## Which of the crystals that contain cadmium has the wanted bulk modulus?

Our goal is a bulk modulus of 50.89 GPa, within 3.00 GPa, among 9 crystals that contain cadmium. We compute the bulk modulus of one candidate after another with MACE-MPA-0+D3(BJ) in MACE.

The table lists the formation energy of every candidate, taken from earlier calculations.

| candidate | structure | formation energy (eV/atom) |
|---|---|---|
| TiCd2SiO6 | Fm-3m | -2.24 |
| Mg3Zn2CdTe6 | P3m1 | -0.57 |
| Zn2CdHgS4 | Pm | -0.62 |
| Zn3Cd2HgS6 | Pm | -0.68 |
| MgZnCdS3 | P3m1 | -1.00 |
| Zn5CdTeSeS4 | Cm | -0.71 |
| Zn3CdO4 | Amm2 | -1.41 |
| GaIn3Cd2O8 | R-3m | -1.70 |
| CdS | rock salt | -0.64 |

Among crystals that contain cadmium, a higher formation energy mostly goes with a lower bulk modulus, according to earlier results. This guides our next pick.

1. Our first choice, Zn3Cd2HgS6, yields 67.57 GPa.
2. Too high. A higher formation energy should help, so we try Mg3Zn2CdTe6 (-0.57 eV/atom) and get 44.85 GPa.
3. The last two results, on a straight line, place the target at a formation energy near -0.60 eV/atom. Zn2CdHgS4 lies closest with -0.62 eV/atom and gives 65.14 GPa.

With a target of 50.89 GPa, the results and the search rule bound the formation energy below by -0.62 eV/atom and above by -0.57 eV/atom. No untried candidate lies within these bounds, so the search stops after three runs without a result. The closest result is that of Mg3Zn2CdTe6, 44.85 GPa.